We look for the strain along [010] under uniaxial stress at which Zr2ZnNi2Ge (Amm2) has a density of 7.814 g/cm³, within 0.007 g/cm³. All runs use PBE in VASP 6.6.1. Only the settings -2, -1, 0, +1 and +2 % are available for runs.

We start at 0 % and obtain 7.849 g/cm³.

So far the result is too high, and stretching a crystal usually lowers its density. The search therefore moves to +1 %, giving 7.813 g/cm³. The target, 7.814 g/cm³, is met within tolerance. Search complete.